The aim was to find the biaxial strain in the (001) plane at which the mean nearest-neighbour distance of HfN (zinc blende) reached 2.143 Å within 0.002 Å. This was determined from PW91 calculations in VASP 6.6.1. The grid of settings comprised -2.4, -1.2, 0, +1.2 and +2.4 % only.

A first calculation was made at −1.2 % and gave 2.117 Å. The result was too low. It is known that stretching a crystal usually moves its atoms apart. The search therefore moved to 0 %, and this run gave 2.126 Å. According to a linear estimate based on the last two runs, the target lay at about +2.3 %. The next run was therefore made at +2.4 %, giving 2.144 Å. The search was thus concluded at +2.4 %, with a value of 2.144 Å after three runs.

Each calculation reported in this section appears in the table below, in the order in which it was run.

<table>
<tr><th>strain (%)</th><th>mean nearest-neighbour distance (Å)</th></tr>
<tr><td>−1.2</td><td>2.117</td></tr>
<tr><td>0</td><td>2.126</td></tr>
<tr><td>2.4</td><td>2.144</td></tr>
</table>